Search over share of Bi replaced by As for Ca4Bi2O (I4/mmm). Target density: 4.040 g/cm³ ± 0.100 g/cm³. Method PBEsol, program VASP 6.6.1. Only 0, 25, 50, 75 and 100 % are open for calculation.

The first calculation, at 50 %, returns 4.529 g/cm³. Too high, and the direction is not yet known. Second run at 0 %: 5.464 g/cm³. Drawing a line through the last two results gives about 76 %. At 75 % the result is 4.020 g/cm³. That meets the target of 4.040 g/cm³ within tolerance. Search closed after three runs.